The question taken up next concerns W2Mo2SeS7 (P3m1): which biaxial strain in the (0001) plane gives it a density of 7.003 g/cm³, to within 0.020 g/cm³? It is settled by calculations with PBE+D3(BJ) in VASP. Calculations are available at -2, -1, 0, +1 and +2 % and at no other settings.

A first calculation is made at 0 % and returns 6.776 g/cm³. The value so far is too low. Since stretching a crystal usually lowers its density, the next setting is −2 %, which gives 7.006 g/cm³. That is close enough to the target of 7.003 g/cm³, so no further run is needed.